**Si3Sn (Fmm2): dependence of the estimated Vickers hardness on share of Si replaced by Ge**

The aim is to find the share of Si replaced by Ge at which the estimated Vickers hardness of Si3Sn (Fmm2) equals 4.47 GPa to within 0.07 GPa. Calculations were performed with PET-OMAD-S in UPET 0.3.1. Within this data set, the setting takes the values 0, 33.3, 66.7 and 100 % only.

The initial calculation at 100 % yields 3.06 GPa. An end setting was used first and its value is too low. Only one side is left to search, and 33.3 % comes next, with 4.22 GPa. The last step went in the right direction but not far enough, so the next run was made further on, at 0 %. It gives 4.48 GPa. This value lies within the tolerance of the target, and the search stops here.